The question was which of 13 crystals that contain silicon has a formation energy of 0.165 eV/atom, within 0.040 eV/atom. We calculated the formation energy for one candidate at a time with WC in GPAW.

Each candidate's volume per atom had been calculated earlier. These values are given below.

```
candidate     structure  volume per atom (Å³)
SiSn          CsCl type                 20.73
Si3As4            P-43m                 21.21
AlSiCN             P3m1                 10.47
AuSi          NiAs type                 17.95
SiGe3             P-4m2                 22.18
HfWSi              P3m1                 17.54
BeCdSi2As4          I-4                 21.23
Si2GeSn           P-4m2                 24.10
Cu7Si             Fm-3m                 11.59
Fe6SiGeSn           P-6                 12.75
InSiCN             P3m1                 12.54
SiPb2O4          I4/mmm                 12.74
SiSn        zinc blende                 26.93
```

Earlier results had shown that, for crystals that contain silicon, the volume per atom and formation energy mostly rise together, a larger volume per atom going with a higher formation energy. This informed the choice.

The first candidate was Fe6SiGeSn, and its formation energy came out as -0.101 eV/atom.

The value was below the target. We moved to a larger volume per atom and took HfWSi (17.54 Å³), which gave 0.026 eV/atom.

Following a straight line through the last two points, we aimed for a volume per atom of about 22.78 Å³. The nearest remaining crystal, SiGe3 at 22.18 Å³, gave 0.015 eV/atom.

Against the rule of thumb, SiGe3 took the result further from the target. The volume per atom alone did not decide it, and we continued. Since the result was too low, we chose Si2GeSn, with a larger volume per atom (24.10 Å³). Its result was 0.113 eV/atom.

The last two results, on a straight line, pointed to a volume per atom of about 25.12 Å³. Among those left, SiSn (zinc blende) (26.93 Å³) was nearest. Its result was 0.138 eV/atom.

That matched the target of 0.165 eV/atom, and no further crystals were checked.